Which of 15 crystals that contain silver had a maximum zone-centre phonon frequency without LO shift of 559.8 cm⁻¹, within 20.0 cm⁻¹? We calculated one candidate after another with PBEsol in the unnamed plane-wave code. Earlier calculations had given the mean nearest-neighbour distance for every candidate, as listed below.

| candidate | mean nearest-neighbour distance (Å) |
|---|---|
| ZnCuAgSnS4 (I-4) | 2.333 |
| InAg5 (R32) | 2.888 |
| GaAgSe2 (I-42d) | 2.469 |
| LiAgB2S4 (I-4) | 2.065 |
| CoCuAg2 (C2/m) | 2.675 |
| GaAgO2 (P3m1) | 2.029 |
| CuAg2Rh (P4/mmm) | 2.695 |
| TiGa2Ag (P4/mmm) | 2.774 |
| AgAuSn8 (C222) | 2.861 |
| Sc5NiAg4 (P4/mmm) | 2.867 |
| TaAgO3 (cubic perovskite) | 2.139 |
| CuAg3 (I4/mmm) | 2.792 |
| TiAg3 (P6_3/mmc) | 2.840 |
| Al3NiAgIr (P4mm) | 2.560 |
| TaAg3 (Cu3Au type) | 2.895 |

The choice was guided by earlier results for crystals that contain silver: a larger mean nearest-neighbour distance mostly went with a lower maximum zone-centre phonon frequency without LO shift. We started with TiGa2Ag, which gave 251.9 cm⁻¹. This was too low, so the next candidate had a smaller mean nearest-neighbour distance: TaAgO3, at 2.139 Å. It gave 553.6 cm⁻¹. That matched the target of 559.8 cm⁻¹, so the search stopped after two runs.